**Locating the biaxial strain in the (0001) plane at which Mo2TeS3 (P3m1) reached the desired volume per atom**

The question was at which biaxial strain in the (0001) plane the volume per atom of Mo2TeS3 (P3m1) would reach 18.6 Å³, within 0.1 Å³. Calculations with r2SCAN+D3(BJ) in VASP 6.6.1 were used to answer it. Only the settings -4.5, -3, -1.5 and 0 % were open to calculation.

A first run was made at 0 %. It gave 19.5 Å³.
The current result was too high. As stretching a crystal usually gives it more volume, the setting was moved to -3 %, where the value came out at 18.6 Å³.
Since the value was within the tolerance, the search concluded, having required two runs in all.